For ZrHfCN (R3m), the aim is a lattice parameter a of 3.2638 Å, within 0.0030 Å, by adjusting the share of Zr replaced by Pb. Each run is calculated with r2SCAN in the unnamed code. Runs could be performed at 0, 6.25, 12.5 and 25 % and at no other settings.

Starting at 25 %, the result is 3.3198 Å. The first run, at the extreme end of the available settings, gives a value above the target, so only the settings on one side remain. The next is 12.5 %, which gives 3.2894 Å.

A linear estimate from the last two runs puts the target near 2.0 %. The closest setting available is 0 %, which gives 3.2634 Å. This lies within the tolerance, and the search ends after three runs.